## Which pressure gives the target volume per atom in Si3SnO8 (R3m)

The question is what pressure brings the volume per atom of Si3SnO8 (R3m) to 18.9 Å³, give or take 0.1 Å³. It is settled by LDA calculations in VASP. The available settings are 0, 2.5, 5 and 7.5 GPa, and no others.

The first run, at 0 GPa, gives 19.2 Å³. 5 GPa is tried next because the value so far is too high and pressure lowers the volume per atom. The result is 18.5 Å³. On a linear estimate the target lies at about 2.1 GPa. The nearest setting that can be used is 2.5 GPa. It gives 18.9 Å³. That is within the tolerance, so the search ends here.

Summary of every run, earliest first.

| pressure (GPa) | volume per atom (Å³) |
|---|---|
| 0 | 19.2 |
| 5 | 18.5 |
| 2.5 | 18.9 |